Finding the pressure that gives MgHgTe10 (C2/m) the wanted lattice parameter a

Calculations with GPAW 26.7.0 at the PBEsol level are employed to determine the pressure at which the lattice parameter a of MgHgTe10 (C2/m) equals 10.55 Å within 0.02 Å. It should be kept in mind that the available settings are limited to 0, 1, 2 and 4 GPa.

Starting at 0 GPa, one obtains 10.87 Å.
The result so far was too high, and since pressure usually shortens the lattice parameters, the next run used 1 GPa, which gave 10.79 Å.
The last two results, joined by a straight line, point to a setting of about 4.0 GPa. The nearest one, 4 GPa, gives 10.56 Å.
As this result falls within the tolerance around the target of 10.55 Å, the search stopped at this point.